Find the pressure for which the band gap of W2Te3Se (P3m1) is 0.423 eV, to within 0.010 eV. The band gap comes from PBE+D3(BJ) calculations in the unnamed plane-wave code. The available settings are 0, 2, 4 and 6 GPa. There are no runs at any other setting.

The first run is at 0 GPa and gives 0.629 eV.

We started at one end of the settings and landed too high. So the search continues on the only side left, with 2 GPa, giving 0.513 eV.

Draw a straight line through the last two points: it hits the target near 3.6 GPa. We take 4 GPa, the closest setting, and get 0.418 eV.

This lies within the tolerance of the target, and the search is done.